### Searching crystals that contain copper for a specified density

This search looks for a crystal with a density of 4.846 g/cm³, within 0.500 g/cm³, among 14 crystals that contain copper. Each candidate is calculated separately with PBEsol as implemented in GPAW. Known values of the mean atomic mass are available for all candidates and are given in the following table.

```
candidate,mean atomic mass (u)
Co2NiCu (Cm),60
LaCu2Ge2 (I4/mmm),82
LaCuO3 (R-3c),50
CuPd2AsP (Pmm2),76
Mg2Cu2AsP (P-6m2),47
CuAu7 (C2/m),180
Ni2CuW (Heusler),91
Cu6GeSn (Pmm2),72
Cu3Sn (P-6m2),77
SrGaCu2 (R-3m),71
CuGeP2 (Ama2),50
Cs2CuCl4 (I4/mmm),67
CuAu3 (Cu3Au type),164
Cu5AgSn2 (Pm),83
```

Among crystals that contain copper, a higher mean atomic mass has in earlier results mostly gone with a higher density, and the choice is made accordingly.

1. LaCu2Ge2 is calculated first. Its density is 7.725 g/cm³.
2. As the result lies above the target, Co2NiCu is chosen next for its lower mean atomic mass of 60 u. It yields 9.328 g/cm³.
3. The result for Co2NiCu moved away from the target, contrary to the rule of thumb, so the mean atomic mass alone does not determine the outcome. The search continues. With the value too high, the next choice is Mg2Cu2AsP, whose mean atomic mass of 47 u is lower. The calculation gives 4.830 g/cm³.

This lies within the tolerance, which identifies this crystal as the one sought.